Exercise: which of 10 films that contain oxygen has an ionisation energy of 4.99 eV, within 0.10 eV? The ionisation energy is calculated with PBE+D3(BJ) in SIESTA 5.4.2, one candidate at a time.

From earlier calculations, the candidates have the following values of mean nearest-neighbour distance.

| candidate | crystal structure | film | mean nearest-neighbour distance (Å) |
|---|---|---|---|
| Ba2LaSbO6(010) | C2/m | 6.1 Å | 2.190 |
| MgSiO3(0001) | R-3 | 9.2 Å | 1.823 |
| MgZnO2(10-10) | R-3m | 3.5 Å | 2.008 |
| Li2SO4(100) | P2_1/c | 8.1 Å | 1.628 |
| RbAlO2(010) | Pna2_1 | 4.0 Å | 1.974 |
| BaBiBrO2(100) | I4mm | 8.1 Å | 2.485 |
| ZnCdO2(11-20) | R3m | 8.4 Å | 2.001 |
| Ag2O(111) | Pn-3m | 11.1 Å | 2.079 |
| CaO(001) | rock salt | 7.2 Å | 2.374 |
| GaInO3(0001) | R-3 | 9.4 Å | 2.014 |

Use the trend found earlier for films that contain oxygen: a larger mean nearest-neighbour distance mostly means a lower ionisation energy. Candidate 1 is GaInO3(0001), which gives 6.53 eV. This is too high, so a crystal with a larger mean nearest-neighbour distance comes next: CaO(001), with a mean nearest-neighbour distance of 2.374 Å. It gives 3.60 eV. A straight line through the last two results puts the target at a mean nearest-neighbour distance of about 2.203 Å. Of the crystals left, Ba2LaSbO6(010) comes nearest (2.190 Å), and it gives 4.23 eV. The result is below the target, so we move to a smaller mean nearest-neighbour distance and take Ag2O(111), at 2.079 Å. Result: 4.97 eV. The search ends here: this crystal is the one sought, after four runs.